Using PET-OMAD-S in UPET 0.3.1, we calculate the formation energy of 11 crystals that contain zirconium one at a time until we find one that reaches -0.542 eV/atom within 0.060 eV/atom.

Each candidate's mean nearest-neighbour distance is already available from earlier calculations, and the table below sets these values out.

```
candidate         mean nearest-neighbour distance (Å)
ZrS2 (P2_1/c)                                    2.53
Zr2NbVSi4 (Pmmm)                                 2.63
ZrTiWSi6 (P2)                                    2.55
ZrTaN2 (P-6)                                     2.15
ZrHf2TiN4 (P2/m)                                 2.21
ZrHf3Ta2N6 (C2)                                  2.20
Zr3TiN4 (Imma)                                   2.19
Zr2VCN2 (P3m1)                                   2.18
ZrHfPb4 (P-1)                                    3.07
CaZrIr4 (F-43m)                                  2.76
ZrSn3S8 (R-3m)                                   2.57
```

For crystals that contain zirconium, earlier results suggest that the mean nearest-neighbour distance and the formation energy tend to rise together: a larger mean nearest-neighbour distance mostly comes with a higher formation energy. This helps us choose among the candidates.

1. Our first choice is ZrHf3Ta2N6, for which we obtain -1.720 eV/atom.
2. To raise the result, a candidate with a larger mean nearest-neighbour distance is selected: CaZrIr4 (2.76 Å), giving -0.536 eV/atom.

Since this is within the tolerance of the target, this crystal is the one we were looking for.